Our question concerns MgCd5S6 (P31m): which strain along [0001] under uniaxial stress yields a band gap of 1.41 eV within 0.01 eV? We proceed by running PBEsol calculations in SIESTA 5.4.2. Structural relaxation was carried out earlier with r2SCAN and not repeated for these calculations. Calculations are available only at 0, +1, +2 and +3 %, so the answer has to be one of these settings.

At 0 %, the starting point, the result is 1.54 eV. Too high at the outermost setting: the remaining candidates all lie on one side. Moving to +1 %, we obtain 1.50 eV. A linear estimate based on the last two results gives about +3.2 %. The closest setting available is +3 %, and there the result is 1.41 eV. The result is therefore acceptable and no further runs are needed.

For reference, the table below gathers all the runs, in the order in which they were made.

```
strain (%)  band gap (eV)
0                    1.54
1                    1.50
3                    1.41
```